Out of 10 crystals that contain titanium, the aim was to find one with a transverse speed of sound of 4.75 km/s, allowing 0.08 km/s. Candidates were calculated one after another with PET-OMat-S in UPET 0.3.1.

Before the search, we gathered the volume per atom of each candidate from earlier calculations:

| candidate | volume per atom (Å³) |
|---|---|
| TiNb3N2 (Imm2) | 13.7 |
| Ti3NbN4 (R-3m) | 10.0 |
| TiMnAlPt (F-43m) | 13.7 |
| ZrTiN2 (P4/mmm) | 11.0 |
| Hf3TiNb2N6 (P-3m1) | 11.2 |
| TiAlCoW (Pmmm) | 14.2 |
| TiRh2W (P4/mmm) | 14.9 |
| Ti2Ta (cubic Laves) | 17.4 |
| TiCoNiSi3 (R3m) | 13.8 |
| TiWC (Pna2_1) | 12.6 |

For crystals that contain titanium, earlier results indicated that a larger volume per atom mostly went with a lower transverse speed of sound. We used this to choose among the candidates.

1. Starting with TiAlCoW, we found a transverse speed of sound of 2.54 km/s.
2. The last value fell short of the target, so Ti3NbN4, with its smaller volume per atom of 10.0 Å³, was calculated next, giving 4.75 km/s.

The value was close enough to 4.75 km/s, and the search stopped with this crystal.